At which biaxial strain in the (110) plane does the density of VFe3N (P4/mmm) come to 7.19 g/cm³, within 0.01 g/cm³? Calculations with MACE-MPA-0, run in MACE 0.3.16, are used to answer this. The available settings are limited to -1.5, -1, -0.5 and 0 %.

First, 0 % is tried, giving 7.07 g/cm³. The value so far is too low. Since stretching a crystal usually lowers its density, −0.5 % was run next. It gave 7.11 g/cm³. The last two runs, joined by a straight line, point to about −1.50 %. At −1.5 %, the nearest available, 7.20 g/cm³ is obtained. With this, the target of 7.19 g/cm³ is matched within the tolerance. The search ends here.